**Finding the strain along [110] under uniaxial stress that gives ZrO2 (P4_2/nmc) a target minimum direct gap**

The search looks for the strain along [110] under uniaxial stress that brings the minimum direct gap of ZrO2 (P4_2/nmc) to 4.09 eV within 0.01 eV, using PBE calculations in FLEUR. Geometries were relaxed with PBEsol in a preceding step. The available settings are 0, +1, +2 and +3 %. Runs at other settings are not possible.

Run 1 at +2 %: 3.99 eV. The result lies below the target, and a single run gives no direction. The run at +3 % gives 3.89 eV. Drawing a straight line through the last two runs puts the target at about +1.0 %. The run at +1 %, nearest to it, gives 4.09 eV. With this result inside the tolerance, the search for 4.09 eV is complete.